The question is at which biaxial strain in the (001) plane the mean nearest-neighbour distance of Ge3Sn (P2_1/m) reaches 2.5419 Å, within 0.0010 Å. Calculations with r2SCAN in GPAW 26.7.0 answer it. Runs are possible only at the following settings: -0.8, 0, +0.8 and +1.6 %.

Run 1: 0 %. Result: 2.5234 Å.
The current value is too low. It is known that stretching a crystal usually moves its atoms apart. The next setting is chosen on that basis. The run uses +0.8 %. It gives 2.5348 Å.
Drawing a straight line through the last two runs puts the target at about +1.30 %. The run is made at +1.6 %, as close as possible. It gives 2.5420 Å.
The condition is fulfilled. No further runs are needed.